**Biaxial strain in the (001) plane as a route to a target density in Ga2SbAs (P-4m2)**

Calculations with LDA in VASP serve to find the biaxial strain in the (001) plane that brings the density of Ga2SbAs (P-4m2) to 5.569 g/cm³, to within 0.010 g/cm³. Calculations are available only at -2.4, -1.2, 0, +1.2 and +2.4 %, so the answer must be chosen from these settings.

At 0 %, the starting point, the result is 5.600 g/cm³. It is known that stretching a crystal usually lowers its density. The present value is too high, so the search moves to +1.2 % and obtains 5.532 g/cm³. No available setting meets the target. The results for 0 % and +1.2 %, which are neighbouring settings, bracket 5.569 g/cm³, but neither lies within the tolerance. The closer is 0 %, with 5.600 g/cm³, and a straight line between the two results reaches 5.569 g/cm³ at about +0.5 %.